At which strain along [110] under uniaxial stress does the volume per atom of Al2Cu (I4/mcm) come to 14.38 Å³, within 0.01 Å³? This is determined with r2SCAN in the unnamed plane-wave code. No settings other than -2.4, -1.6, -0.8 and 0 % were considered in the runs.

Starting at 0 %, a value of 14.40 Å³ is obtained.

The result is too high, and stretching a crystal usually gives it more volume. The next setting is therefore -0.8 %, for which 14.35 Å³ is obtained. No setting meets the target. The neighbouring settings -0.8 % and 0 % give results on either side of 14.38 Å³, but neither lies within the tolerance. The closer of the two is 0 %, with 14.40 Å³. Linear interpolation between them reaches the target at about -0.32 %.